Task: find the pressure at which Si4GeSnC4 (P3m1) has a volume per atom of 12.645 Å³, give or take 0.040 Å³. Each run uses r2SCAN+rVV10 in VASP. Bear in mind that the runs are limited to 0, 2, 4 and 6 GPa.

To begin, we take 2 GPa. This yields 12.879 Å³. So far the value is too high. Since pressure lowers the volume per atom, the search moves to 6 GPa. The result is 12.514 Å³. A straight line through the last two runs reaches the target at about 4.6 GPa. The nearest setting available is 4 GPa. It gives 12.672 Å³. The target is met, so the search finishes.